**Finding the share of Sb replaced by Bi that gives Sb2Te3 (R-3m) a chosen lattice parameter b**

At which share of Sb replaced by Bi does the lattice parameter b of Sb2Te3 (R-3m) reach 4.34 Å, within 0.01 Å? Calculations with r2SCAN+D4 in VASP answer this. The choice is limited to 0, 25, 50, 75 and 100 %, since runs are possible only there.

The first result, at 75 %, is 4.37 Å. The value is too high. With one run the direction is unknown, so a second is made at 50 %, giving 4.34 Å. This meets the target of 4.34 Å within the tolerance after two runs.